**The thickness of a film with (001) faces at which Ti (fcc) reaches a target mean nearest-neighbour distance**

The question was at which thickness of a film with (001) faces the mean nearest-neighbour distance of Ti (fcc) comes to 2.839 Å, within 0.008 Å. We answered it with MEAM calculations in LAMMPS 22 Jul 2025. The calculations are limited to 4.1, 8.1, 12.2 and 16.2 Å.

The first run, at 4.1 Å, gave 2.671 Å.

The search began at an extreme setting. That run gave a value below the target. All remaining candidates therefore lie on one side. The next run, at 12.2 Å, gives 2.844 Å.

This lies within the tolerance of the target value. No further runs are needed.